Adjusting the mean nearest-neighbour distance of BaCaTi2O6 (Fm-3m) by varying the biaxial strain in the (110) plane

The question is at which biaxial strain in the (110) plane the mean nearest-neighbour distance of BaCaTi2O6 (Fm-3m) reaches 2.122 Å, within 0.001 Å. Calculations with PBEsol in the unnamed code provide the answer. Calculations are available only at 0, +1, +2 and +3 %, so the search is confined to these settings.

Starting at 0 %, the calculation gives 2.117 Å.

Because stretching a crystal usually moves its atoms apart, a result that is too low points to the side of the range where +2 % lies, and the run at that setting gave 2.123 Å.

That result falls within the tolerance, which brought the search to an end.